# Search over biaxial strain in the (001) plane for a wanted strain normal to the plane of BaSr3O4 (Pm-3m)

The question was at which biaxial strain in the (001) plane the strain normal to the plane of BaSr3O4 (Pm-3m) reaches -1.00 %, within 0.10 %. It was answered by calculations with optB88-vdW in SIESTA. Only -2, -1, +1 and +2 % are available as settings for these runs.

A first run was made at -2 % and gave 1.14 %.

It is known that a crystal that is stretched in a plane usually gets thinner across it. With the current value too high, the search was therefore moved to +1 %, where -0.49 % was found.

A linear estimate from the last two runs puts the target at about +1.9 %, so the nearest setting available, +2 %, was used next. It gave -0.98 %.

The tolerance is met by this value, so the search was concluded.

Below, each of the runs is listed in the order in which it was done.

| strain (%) | normal strain (%) |
|---|---|
| -2 | 1.14 |
| 1 | -0.49 |
| 2 | -0.98 |